The question was which of 10 crystals that contain gallium had a band gap of 1.79 eV, within 0.07 eV. The band gap was calculated with r2SCAN in VASP 6.6.1, one candidate at a time. Relaxation of the crystal structures had been carried out earlier, with PBEsol. The values of the mean atomic mass, known in advance for each candidate, are collected below.

| candidate | structure | mean atomic mass (u) |
|---|---|---|
| Al2GaBP4 | P3m1 | 32.3 |
| BaGa2As2 | P2_1/c | 85.3 |
| Al4GaInN6 | Cm | 31.4 |
| Ga4Sb3As | R3m | 89.9 |
| GaCuSeO | R3m | 57.1 |
| GaAlN2 | P4/mmm | 31.2 |
| ScNbAlGaSb2 | Cm | 79.7 |
| Ga2PN | P-4m2 | 46.1 |
| GaIn2Te2Se | P3m1 | 105.6 |
| YGa3N4 | P-43m | 44.3 |

In choosing among the candidates, use was made of earlier results for crystals that contain gallium: those with a higher mean atomic mass had mostly shown a smaller band gap.

The first crystal calculated was Ga4Sb3As. Its band gap came out at 0.00 eV. Since the result was too low, the search moved to YGa3N4, a crystal with a lower mean atomic mass of 44.3 u. Its value was 1.80 eV. This crystal was therefore the one sought, and the search ended after two runs.